**A crystal with the wanted minimum direct gap, picked from crystals of three elements**

Looking for a minimum direct gap of 2.672 eV within 0.100 eV among 8 crystals of three elements, calculating one candidate at a time with PBEsol+U in VASP 6.6.1.

Each candidate's mean nearest-neighbour distance is known from previous calculations and listed below.

```
candidate         structure  mean nearest-neighbour distance (Å)
MgZn5S6                P3m1                               2.2929
FeSbI                Pmn2_1                               2.5369
TiSiO4                F-43m                               1.6601
CaTiO3     cubic perovskite                               2.0963
YCuO2              P6_3/mmc                               1.9088
Mg3Sn2O5             I4/mmm                               2.1002
VCu3Te4               P-43m                               2.5429
SiGeO4                 Cmmm                               1.8113
```

Earlier work on crystals of three elements suggests a rule of thumb: where the mean nearest-neighbour distance is larger, the minimum direct gap is mostly smaller. We follow it here.

Mg3Sn2O5 goes first and gives 1.158 eV.

Too low, so we chose SiGeO4, with a smaller mean nearest-neighbour distance of 1.8113 Å. It gives 2.836 eV.

Drawing a straight line through the two latest points suggests a mean nearest-neighbour distance near 1.8395 Å. So next is YCuO2 (1.9088 Å): 3.397 eV.

That went the wrong way for YCuO2. Mean nearest-neighbour distance clearly isn't the whole story, but the search goes on. Since the value exceeds the target, the next candidate is CaTiO3, whose mean nearest-neighbour distance is larger at 2.0963 Å. Its result is 2.711 eV.

That settles it: this is the crystal we were looking for.